Minimum direct gap of films with (11-20) faces that contain selenium: locating a target value

Task: find, among 12 films with (11-20) faces that contain selenium, a crystal whose minimum direct gap is 2.16 eV (tolerance 0.05 eV). Method: PBE, program: unnamed code, one candidate per run. Earlier calculations give the mean nearest-neighbour distance for each candidate, as listed below.

```
candidate,crystal structure,film,mean nearest-neighbour distance (Å)
Sn2SeS(11-20),R-3m,4.2 Å,2.683
CdHg2Te2Se(11-20),P3m1,4.6 Å,2.706
Mg3HgSeS3(11-20),P3m1,10.3 Å,2.453
Zn2TeSe(11-20),–,"8 Å, Te at the surface",2.490
SnPbSeS(11-20),R3m,12.8 Å,2.738
Mg4TeSe3(11-20),R3m,8.7 Å,2.567
Zn2Hg3Te3Se2(11-20),R3m,4.5 Å,2.595
Cd5Te4Se(11-20),R3m,9.2 Å,2.761
GeSnTeSe(11-20),R3m,10.6 Å,2.703
Cd2Hg2SeS3(11-20),P3m1,6.4 Å,2.507
GeSn2Te2Se(11-20),P3m1,8.7 Å,2.803
BeCdTeSe(11-20),P3m1,8.3 Å,2.357
```

In earlier results for films with (11-20) faces that contain selenium, the mean nearest-neighbour distance and the minimum direct gap mostly move in opposite directions: a larger mean nearest-neighbour distance, a smaller minimum direct gap. This trend guides the search among the candidates. The search begins with CdHg2Te2Se(11-20), which gives 1.45 eV. Too low, so a smaller mean nearest-neighbour distance is chosen: Zn2TeSe(11-20), at 2.490 Å. Result: 2.15 eV. This crystal meets the target 2.16 eV within the tolerance, so it is the one sought. The search ends after two runs.